The question addressed is which of 11 crystals of three elements reaches a density of 8.6 g/cm³, within 0.2 g/cm³. The density is obtained candidate by candidate from SevenNet-l3i5 calculations in SevenNet.

The mean atomic mass of each candidate is already known and is listed below.

```
candidate,mean atomic mass (u)
CuAgCl2 (P4/mmm),61
Mg2Hg3Se5 (Imm2),105
Hf2SN2 (Immm),83
Al3BP4 (R3m),27
Ti4CN (I-4m2),36
HfSiO4 (Pc),45
AuSn2Sb2 (Aea2),136
GaIn5N6 (R3),61
AlAgTe2 (R-3m),98
ZrHf3N2 (Amm2),109
ScNbRu2 (Heusler),85
```

Among crystals of three elements, a higher mean atomic mass has in earlier results mostly gone with a higher density, and the selection is guided accordingly.

The search begins with Hf2SN2, which gives 8.3 g/cm³.

Since the result is too low, the search moves to a higher mean atomic mass. The candidate AlAgTe2, whose mean atomic mass is 98 u, gives 6.4 g/cm³.

The result for AlAgTe2 moved away from the target, contrary to the rule of thumb. The mean atomic mass is evidently not the only factor, and the search continues. As the result falls short of the target, the next candidate should have a higher mean atomic mass. AuSn2Sb2, at 136 u, is chosen and yields 8.5 g/cm³.

For AuSn2Sb2 the result is 8.5 g/cm³, sufficiently close to 8.6 g/cm³, and the search concludes after three runs.